## Search over pressure for the target Debye temperature of CdSe (zinc blende)

This memo records a search for the pressure at which CdSe (zinc blende) has a Debye temperature of 178 K, within 1 K, using PBEsol in Quantum ESPRESSO. The set of permitted settings is 0, 1, 2, 3 and 4 GPa. Runs outside this set are not possible.

Starting at 0 GPa, the calculation gives 182 K. Result of the first run, made at an extreme setting: too high. This leaves settings on one side only. 2 GPa is run next and gives 174 K. From a straight line through the two latest results, the target falls at roughly 1.0 GPa. The closest available setting is 1 GPa. It yields 178 K. This satisfies the tolerance, so no further runs are needed. Total: three runs.